Among 11 crystals of the CsCl type that contain molybdenum, one with a lattice parameter a of 3.223 Å within 0.010 Å is sought. The calculations use PET-OMat-S in UPET, one candidate at a time. Known values of mean atomic mass for the candidates are collected below.

| candidate | mean atomic mass (u) |
|---|---|
| ZrMo | 94 |
| MoSi | 62 |
| WMo | 140 |
| CoMo | 77 |
| HfMo | 137 |
| RuMo | 99 |
| TiMo | 72 |
| TaMo | 138 |
| AgMo | 102 |
| NbMo | 94 |
| MnMo | 75 |

The choice of candidates draws on earlier results for crystals of the CsCl type that contain molybdenum, in which those with a higher mean atomic mass mostly show a larger lattice parameter a. A first calculation on HfMo yields 3.318 Å. Since the result is too high, AgMo is chosen next for its lower mean atomic mass of 102 u, and it gives 3.217 Å. The search is complete after two runs, since this crystal meets the target.